## Screening crystals that contain calcium for a wanted effective hole mass

Which of these 11 crystals that contain calcium reaches an effective hole mass of 1.307 mₑ (within 0.030 mₑ)? We check one candidate after another with SCAN calculations in VASP. These calculations start from structures that had already been relaxed with PBE.

The table below lists the band gap for each candidate, as found in earlier calculations.

| candidate | structure | band gap (eV) |
|---|---|---|
| Ca3Zr2O7 | I4/mmm | 3.60 |
| CaV2O6 | C2/m | 2.97 |
| SrCaZr2O6 | Cmmm | 3.78 |
| CaMgH4 | P2_1/m | 2.80 |
| Ca2TiSnO6 | P4/mmm | 2.23 |
| Ca2Mg4Bi3As | Cm | 0.67 |
| Ca2ZrHfO6 | R3m | 4.21 |
| CaHfTiPbO6 | P-42_1m | 2.27 |
| Cs5SrCaP3 | I-4m2 | 0.45 |
| Ca2Bi2O5 | P2_1/c | 2.22 |
| CaMgSO | Pmmm | 0.90 |

Among crystals that contain calcium, a larger band gap has mostly gone together with a larger effective hole mass in earlier results, which helps guide the choice here. We start with Ca2ZrHfO6, which gives 1.504 mₑ. That is too high, so we pick a crystal with a smaller band gap next: SrCaZr2O6, whose band gap is 3.78 eV. It gives 1.293 mₑ. So this crystal matches within the tolerance, and the search stops here.